### Finding the thickness of a film with (110) faces that gives Li3As (Fm-3m) a chosen mean nearest-neighbour distance

Using PET-OMat-S in UPET, we look for the thickness of a film with (110) faces that brings the mean nearest-neighbour distance of Li3As (Fm-3m) to 2.5771 Å, within 0.0030 Å. Keep in mind that the settings are fixed in advance. Only 6.5, 10.8, 15.2 and 19.5 Å can be used.

At 10.8 Å, the first run gives a value of 2.5576 Å.

The value is below the target. With only one run, the direction is not yet known, so we try 19.5 Å next, which gives 2.5865 Å.

The target is bracketed by the runs at 10.8 Å and 19.5 Å. A run at 15.2 Å, in between, gives 2.5766 Å.

Since this is close enough to 2.5771 Å, the search is complete.